The task is to find, among 10 crystals that contain oxygen, a crystal with a density of 6.346 g/cm³ to within 0.200 g/cm³. Each candidate is calculated in turn with SevenNet-0 in SevenNet 0.13.0.

The candidates and their known mean atomic mass are listed below.

\begin{tabular}{lrr}
\hline
candidate & structure & mean atomic mass (u) \\
\hline
FeAuSO & Cmme & 75 \\
BaSrZrHfO6 & F-43m & 59 \\
Ti2N2O & Cmc2\_1 & 28 \\
NaBi4IO6 & P6/mmm & 90 \\
ZrHf3O8 & I-42m & 63 \\
InBiO3 & C2/m & 74 \\
NbSnPb2O6 & Pmm2 & 72 \\
Mg3CdO4 & P2/m & 31 \\
Li2NbVO6 & R-3 & 25 \\
Li3TaO4 & I4/mmm & 33 \\
\hline
\end{tabular}

For crystals that contain oxygen, earlier results indicate that the density is mostly higher where the mean atomic mass is higher, and the search made use of this.

The search starts with Mg3CdO4, for which the density is 4.809 g/cm³.

Since the result lies below the target, we turn to a crystal with a higher mean atomic mass, namely BaSrZrHfO6 (59 u), which yields 6.623 g/cm³.

The result is above the target, so Li3TaO4, with a lower mean atomic mass of 33 u, is calculated next and gives 5.917 g/cm³.

After three runs, no untried candidate remains with a mean atomic mass between 33 u and 59 u, which is the interval where the results and the guiding rule place the wanted crystal. Of the crystals computed, BaSrZrHfO6 came closest, with 6.623 g/cm³.